# The Debye temperature of crystals of space group P-6m2: locating a target value

The question to be answered is which of 13 crystals of space group P-6m2 has a Debye temperature of 351.2 K, within 10.0 K. The Debye temperature is calculated for one candidate at a time with SevenNet-l3i5 in SevenNet.

The mean atomic mass of each candidate is already known and is listed below.

| candidate | mean atomic mass (u) |
|---|---|
| FeNiPt2 | 126.17 |
| Eu2Sc2As2C | 79.38 |
| TaCo6W | 89.80 |
| AgAu2Sb | 155.89 |
| Mg2Zn2AgAu | 80.70 |
| Ni5CuRu | 65.44 |
| Fe2BiP | 87.91 |
| CrNi3 | 57.02 |
| Sr2NiCuP2 | 59.90 |
| Sr4Al3GaGe4 | 65.97 |
| AlGaIn2O6 | 42.23 |
| FeNiIr2 | 124.74 |
| Ti2S2O | 35.17 |

Earlier results for crystals of space group P-6m2 show a tendency for a higher mean atomic mass to go with a lower Debye temperature, and this tendency guides the search.

The first candidate chosen is TaCo6W. Its Debye temperature is calculated as 362.7 K. Since the result exceeds the target, the next candidate should have a higher mean atomic mass. FeNiIr2 is chosen (124.74 u), and 346.3 K is obtained. Since the target of 351.2 K is met within the tolerance, this crystal is taken as the answer.